Which strain along [0001] under uniaxial stress gives the target minimum direct gap for Zr3Si5C8 (P3m1)

I searched for the strain along [0001] under uniaxial stress that gave Zr3Si5C8 (P3m1) a minimum direct gap of 1.52 eV within 0.01 eV, calculating each setting with HSE06 in VASP 6.6.1. All structures had been relaxed with PBE first, and the calculations here were done on those. The calculations could only be run at -1, 0, +1 and +2 %.

Starting at 0 %, I got 1.54 eV. This was too high. With only one result I could not tell which way to move, so the second run was at -1 %, giving 1.57 eV. A linear estimate from the previous two points gave about +0.7 %. I ran the nearest available setting, +1 %, which gave 1.51 eV. The result was within the tolerance, which ended the search after three runs.